## Na2S (antifluorite): setting the band gap by changing the biaxial strain in the (110) plane

The target is a band gap of 2.600 eV for Na2S (antifluorite), with a tolerance of 0.010 eV. The biaxial strain in the (110) plane is varied, and each setting is calculated with PW91 in FLEUR. These calculations start from structures relaxed with a different method, PBEsol. Only the values -3, -1.5, 0, +1.5 and +3 % can be sampled in the calculations.

The starting point is 0 %. It gives 2.560 eV. This is too low. One run does not show which way to go, so a second run is made at +3 %. It gives 2.331 eV. The value moved away from the target. The next run goes the other way, to -3 %. It gives 2.622 eV. The results at -3 % and 0 % bracket the target. A run at -1.5 %, between them, gives 2.595 eV. This meets the target of 2.600 eV within the tolerance. The search ends.